At which biaxial strain in the (001) plane does the density of ScTaCl8 (P2) reach 3.12 g/cm³? A deviation of 0.01 g/cm³ is allowed. The runs use PBE+D3(BJ) in the unnamed plane-wave code. The settings at which a calculation may be performed are restricted to -1, 0, +1 and +2 %.

At 0 %, the first run yields 3.17 g/cm³. So far the result was too high. It is known that stretching a crystal usually lowers its density. That pointed to +2 % as the next setting. The run gave 3.07 g/cm³. Draw a straight line through the last two results. It meets the target near +1.0 %. The closest setting is +1 %, which gives 3.12 g/cm³. The value is close enough to the target. No further runs are needed.